For ZnSe (zinc blende), I want the biaxial strain in the (001) plane that puts the minimum direct gap at 1.061 eV, within 0.009 eV. The runs use PBE in VASP. Runs were possible only at -2, -1, 0, +1 and +2 %, so the answer is limited to these settings.

At 0 %, the first result is 1.145 eV. The result lies above the target, but the direction is not yet clear from one run, so I try -2 %. That gives 1.154 eV. That moved away from the target, so the next run is at +2 %, on the other side, with 0.982 eV. The results at 0 % and +2 % bracket the target. At +1 %, between the two, I get 1.062 eV. This falls within the tolerance, so I ended the search. An interpolation between runs puts exactly 1.061 eV at about +1.01 %.

All runs mentioned so far are summarized below, in the order they were done.

```
strain (%)	minimum direct gap (eV)
0	1.145
-2	1.154
2	0.982
1	1.062
```